Using r2SCAN in VASP, we calculated the defect formation energy of one candidate at a time, looking among 14 cadmium vacancies in crystals that contain sulfur for a value of 4.24 eV within 0.04 eV.

The table below lists the maximum shift of a host atom of each candidate, taken from earlier calculations.

```
candidate    crystal structure                                               defect  max. shift of a host atom (Å)
ZnCd5Se3S3                P3m1           Cd vacancy (site 1 of 5), cell of 35 atoms                           0.28
Cd6SeS5                     Cm           Cd vacancy (site 3 of 6), cell of 35 atoms                           0.21
ZnCd2SeS2                I-4m2                         Cd vacancy, cell of 29 atoms                           0.83
Cd5SeS4                    R3m           Cd vacancy (site 5 of 5), cell of 29 atoms                           0.24
Cd3TeSeS                  P3m1  Cd vacancy (next to 3 S and 1 Se), cell of 23 atoms                           0.22
Cd2HgS3                   P3m1           Cd vacancy (site 2 of 2), cell of 23 atoms                           0.19
MgCdS2                    P3m1                         Cd vacancy, cell of 35 atoms                           0.09
MgCdSeS                   P3m1                         Cd vacancy, cell of 35 atoms                           0.27
Zn2CdSeS2                I-4m2                         Cd vacancy, cell of 29 atoms                           0.14
Cd5Te4S                    R3m           Cd vacancy (site 4 of 5), cell of 29 atoms                           0.26
Cd4Hg2Se3S3                 Cm           Cd vacancy (site 4 of 4), cell of 23 atoms                           0.22
Cd3SeS2                   Imm2  Cd vacancy (next to 2 S and 2 Se), cell of 29 atoms                           0.91
Zn2CdS3                   P3m1                         Cd vacancy, cell of 23 atoms                           0.21
Cd3Se2S                  I-4m2          Cd vacancy (next to 4 Se), cell of 29 atoms                           0.22
```

For cadmium vacancies in crystals that contain sulfur, earlier results indicated that a larger maximum shift of a host atom mostly went with a lower defect formation energy. We used this to choose among the candidates. The search started with the Cd vacancy in ZnCd2SeS2. Its defect formation energy was 3.48 eV. The last value fell short of the target, so the Cd vacancy in ZnCd5Se3S3, with its smaller maximum shift of a host atom of 0.28 Å, was calculated next, giving 4.15 eV. The value lay below the target, so the search moved to a smaller maximum shift of a host atom. For the Cd vacancy in Cd5SeS4, with 0.24 Å, the calculation gave 3.86 eV. The calculation for the Cd vacancy in Cd5SeS4 moved the result away from the target. The rule of thumb had not held here, so maximum shift of a host atom could not be the whole story, and we went on. Since the value was below the target, the search moved to a smaller maximum shift of a host atom with the Cd vacancy in MgCdS2, at 0.09 Å, which gave 4.74 eV. Drawing a straight line through the last two results, we estimated that the target lay at a maximum shift of a host atom of about 0.18 Å. The closest remaining candidate was the Cd vacancy in Cd2HgS3 (0.19 Å), which gave 4.23 eV. This crystal met the target within the tolerance, and the search ended after five runs.